Which strain along [001] under uniaxial stress gives Mn2AlCo4Ge (P4/mmm) a density of 7.88 g/cm³, within 0.01 g/cm³? This is found by calculation, with PET-OMat-S in UPET 0.3.1. Runs are possible only at -1.5, 0, +1.5 and +3 %.

A first run is made at 0 %. It gives 7.94 g/cm³.
The value so far is too high. Since stretching a crystal usually lowers its density, the next setting is +1.5 %, on the side this points to. It gives 7.91 g/cm³.
A straight line through the two latest points meets the target at roughly +3.0 %. Next is +3 %, the nearest available, giving 7.88 g/cm³.
That is within the tolerance, so the search ends here.